# A screen of crystals of two elements for a given band gap

We look for a band gap of 3.931 eV, within 0.100 eV, among 9 crystals of two elements. Each candidate is calculated separately. The method is G0W0@r2SCAN, the program VASP. The atomic positions and cells had been relaxed with HSE06+D3 before these runs.

We start from the mean atomic mass, which is known for all candidates:

```
candidate  structure  mean atomic mass (u)
SiI3             R-3                   102
SnI3             R-3                   125
InS             R-3m                    73
CO2           rutile                    15
Se2C        P4_2/mnm                    57
HgCl2           Pnma                    90
Se2C          rutile                    57
SO2             Aea2                    21
AuCl3         P2_1/c                    76
```

Earlier results for crystals of two elements show a pattern. Those with a higher mean atomic mass mostly have a smaller band gap. We use this to choose the next candidate.

1. We start with CO2. The result is 10.798 eV.
2. Too high. We need a higher mean atomic mass, so we take SnI3 (125 u). It gives 3.604 eV.
3. This is too low. So we pick a crystal with a lower mean atomic mass: SiI3, with 102 u. It gives 5.142 eV.

This search finds no crystal. The results so far suggest a mean atomic mass between 102 u and 125 u. The rule of the search suggests the same. But no candidate left to try lies in that range. Of all results, SnI3 came closest, at 3.604 eV.